Calculations with HSE06 in VASP 6.6.1 are used to identify, among 11 crystals that contain zinc, a crystal with a band gap of 2.6 eV, within 0.1 eV. Candidates are taken one at a time.

The table below lists the volume per atom of each candidate as obtained in earlier calculations.

\begin{tabular}{lr}
\hline
candidate & volume per atom (Å³) \\
\hline
MgZnPbSe3 (P3m1) & 28.89 \\
ZnPb3Te4 (P-43m) & 42.72 \\
HfZn2SnO6 (R3) & 11.52 \\
Zn3PbTe4 (P-43m) & 33.39 \\
TiZnO3 (I4/mcm) & 10.36 \\
ZnPCN (Fdd2) & 18.63 \\
SrZn2P2 (P-3m1) & 20.72 \\
ZnSnO3 (R3c) & 11.27 \\
KZnP (P6\_3/mmc) & 24.73 \\
MgZn3Se4 (P-4m2) & 23.89 \\
ZnPbTe2 (P-4m2) & 37.45 \\
\hline
\end{tabular}

For crystals that contain zinc, a larger volume per atom has in earlier results usually been accompanied by a smaller band gap. The next candidate was selected accordingly.

Starting with ZnPbTe2, the calculated value is 0.8 eV.

This result is too low, so a crystal with a smaller volume per atom is taken next: SrZn2P2, with 20.72 Å³. It gives 1.5 eV.

Since the result is too low, ZnSnO3 is chosen next for its smaller volume per atom of 11.27 Å³. Its calculated value is 3.2 eV.

The straight line through the two latest results indicates a volume per atom of about 14.61 Å³. Among those left, HfZn2SnO6, at 11.52 Å³, is nearest. It yields 4.3 eV.

The calculation for HfZn2SnO6 moved the result away from the target, in contradiction to the rule of thumb. The volume per atom alone does not decide the outcome, and further candidates are calculated. Since the result is too high, ZnPCN is chosen next for its larger volume per atom of 18.63 Å³. Its calculated value is 2.6 eV.

As the result lies within the tolerance, the search ended with this crystal.